The aim was a volume per atom of 12.10 Å³ for Sc2SiGeO7 (Cm), within 0.01 Å³, by adjusting the biaxial strain in the (010) plane. All runs were PET-OMAD-S calculations in UPET 0.3.1. I should mention that I'm limited to 0, +0.8, +1.6 and +2.4 %, and runs at any other setting aren't possible.

The first run, at 0 %, gave 11.93 Å³.

So far the value had come out too low. As stretching a crystal usually gives it more volume, the sensible next step was +1.6 %, and that run gave 12.10 Å³. That falls within the tolerance, so no further runs were needed.